Question: which of the 8 films that contain barium has an ionisation energy of 2.4 eV, within 0.1 eV? I calculate the ionisation energy with PBE in ABINIT, one candidate at a time. Earlier calculations give the following band gap for the candidates:

```
candidate        crystal structure    film  band gap (eV)
BaCeO2F2(11-20)                R3m   4.1 Å           2.13
BaHCl(100)                  P4/nmm   8.8 Å           3.68
BaTe(110)                rock salt   7.5 Å           0.89
Ba2Te3(110)                 I4_1md   4.7 Å           1.22
BaSnF6(11-20)                  R-3   7.6 Å           5.27
Ba2Sn(010)                    Pnma  11.4 Å           0.19
BaS(001)                 rock salt  12.9 Å           2.12
BaSrO2(110)                 P4/mmm   5.4 Å           1.62
```

In earlier results for films that contain barium, band gaps and ionisation energies mostly rise together, a larger band gap with a higher ionisation energy. That guides which candidate I try. First candidate: BaSnF6(11-20). Its ionisation energy comes out as 9.3 eV. Since the value is too high, I pick Ba2Sn(010), whose band gap is smaller at 0.19 eV. Result: 2.4 eV. This crystal meets the target of 2.4 eV, and the search is over.